The biaxial strain in the (111) plane at which the volume per atom of TiRu (CsCl type) reaches 14.698 Å³, within 0.030 Å³, was determined by calculations with PBE in CP2K 2026.2. Only 0, +1.2, +2.4 and +3.6 % are available as settings for these runs.

At +2.4 %, the first run gave 15.091 Å³.

It is known that stretching a crystal usually gives it more volume. With the current value too high, the search was therefore moved to +1.2 %, where 14.891 Å³ was found.

By a linear estimate through the last two runs, about 0.0 % would be needed. At 0 %, the nearest setting available, 14.701 Å³ was obtained.

This lies within the tolerance, and the search was stopped after three runs.